## Identifying crystals that contain ruthenium with a target density of states near the Fermi level

This study searches 14 crystals that contain ruthenium for a density of states near the Fermi level of 0.724 states/eV per atom within 0.030 states/eV per atom. Each candidate is evaluated in turn with PBE as implemented in VASP. All structures had been optimised with PBEsol before the present calculations.

The candidates and their known values of the mean atomic mass are given in the following table.

```
candidate	structure	mean atomic mass (u)
Ti4NiRu5	P4/mmm	76
HfTiCuRu	P4mm	98
SrRuO3	cubic perovskite	47
TiRuPb2O6	P4/mmm	66
BaSrRu2O6	Amm2	52
SrCaRuO4	I4mm	42
LaRu3Si2	P6/mmm	83
RhRu	P3m1	102
PdRu3Si3Ge	Pm	71
ZnRu2Si	P4/mmm	74
NiPd2RuGe2	P-6m2	86
CoRu2Sn	Heusler	95
TiRu2W	P4/mmm	108
NiAgRu2	I4/mmm	92
```

Earlier results for crystals that contain ruthenium indicate that those with a higher mean atomic mass mostly also have a higher density of states near the Fermi level, and this trend guides the choice of candidates. The first candidate, RhRu, gives a density of states near the Fermi level of 1.079 states/eV per atom. As this exceeds the target, a crystal with a lower mean atomic mass is chosen next: LaRu3Si2, with 83 u, which gives 0.873 states/eV per atom. A linear estimate from the last two results suggests that the target corresponds to a mean atomic mass near 69 u. The nearest remaining candidate is PdRu3Si3Ge, with 71 u, which yields 0.487 states/eV per atom. A straight line through the last two results places the target at a mean atomic mass of about 78 u. Of the remaining candidates, Ti4NiRu5 (76 u) comes closest and gives 0.745 states/eV per atom. The target is reproduced within the tolerance, and this crystal is accordingly selected.